# Finding a crystal among mercury-doped crystals that has the wanted substitution energy

Which of these 11 mercury-doped crystals has a substitution energy of 0.90 eV, within 0.03 eV? The substitution energy is calculated with PET-OMAD-S in UPET, one candidate at a time. From earlier calculations, the candidates have the following values of distance to the site's neighbours:

| candidate | crystal structure | defect | mean distance to neighbours (Å) |
|---|---|---|---|
| InP | zinc blende | Hg-doped, cell of 32 atoms | 2.5260 |
| Zn2Cd2SeS3 | P3m1 | Hg-doped, cell of 32 atoms | 2.5457 |
| LiZnN | half-Heusler | Hg-doped, cell of 48 atoms | 2.3326 |
| HfTiGa4 | I-4m2 | Hg-doped, cell of 24 atoms | 2.8618 |
| In3Sb2P | P3m1 | Hg-doped, cell of 24 atoms | 2.7451 |
| Ti3Al8Mo | Imm2 | Hg-doped, cell of 24 atoms | 2.8287 |
| GaInCuAgSe4 | I-4 | Hg-doped, cell of 32 atoms | 2.6400 |
| InPt7 | Fm-3m | Hg-doped, cell of 32 atoms | 2.8082 |
| InCoCuSb | Pmn2_1 | Hg-doped, cell of 32 atoms | 2.6355 |
| GaCuS2 | I-42d | Hg-doped, cell of 32 atoms | 2.5095 |
| AlGa2Sb3 | P3m1 | Hg-doped, cell of 36 atoms | 2.7565 |

For mercury-doped crystals, earlier results point to a rule: a larger distance to the site's neighbours usually means a lower substitution energy. That guides the choice of candidates. First up is Hg-doped HfTiGa4. Its substitution energy comes out at 0.81 eV. The result is below the target, so the next candidate should have a smaller distance to the site's neighbours. Hg-doped Ti3Al8Mo, with 2.8287 Å, comes out at 0.52 eV. Against the rule of thumb, Hg-doped Ti3Al8Mo moved the result away from the target. The distance to the site's neighbours clearly isn't the whole story, so the search goes on. Since that is too low, we pick Hg-doped AlGa2Sb3, whose distance to the site's neighbours is smaller at 2.7565 Å. Its result is 0.81 eV. Drawing a straight line through the last two points, the target should sit near a distance to the site's neighbours of 2.7341 Å. Hg-doped In3Sb2P is nearest among those left, with 2.7451 Å, and comes out at 0.65 eV. With Hg-doped In3Sb2P, the result moved away from the target instead of toward it. The distance to the site's neighbours isn't all that counts, so we go on with the search. Since that is too low, we pick Hg-doped GaInCuAgSe4, whose distance to the site's neighbours is smaller at 2.6400 Å. Its result is 0.91 eV. So this is the crystal we were looking for.